We determine the share of Se replaced by S at which the band gap of Cd3HgSe4 (Pm) reaches 0.50 eV within 0.02 eV, using r2SCAN calculations in VASP 6.6.1. Geometries were taken from a preceding PBE relaxation. Calculations are available only at the following settings: 0, 25, 50, 75 and 100 %.

The search starts at 75 %, giving 0.84 eV. This is above the target. A second run at 50 % establishes the direction and gives 0.72 eV. From a straight line through the last two runs, the target lies at about 4 %. The run at 0 %, the closest available setting, gives 0.51 eV. Result: 0 %, giving 0.51 eV (target 0.50 eV). Total: three runs.